Finding the strain along [1-100] under uniaxial stress at which HfSeS (P3m1) has the desired mean nearest-neighbour distance

The aim is to find the strain along [1-100] under uniaxial stress at which the mean nearest-neighbour distance of HfSeS (P3m1) comes to 2.5462 Å, within 0.0006 Å. Calculations with LDA in GPAW are used for this. Runs can be carried out at the following settings only: -1.5, -0.75, 0, +0.75 and +1.5 %.

At −1.5 %, the first calculation yields 2.5406 Å. As stretching a crystal usually moves its atoms apart, and the present result is too low, the setting −0.75 % lies on the appropriate side. Its run gives 2.5459 Å. This is within the tolerance, and the search ends here.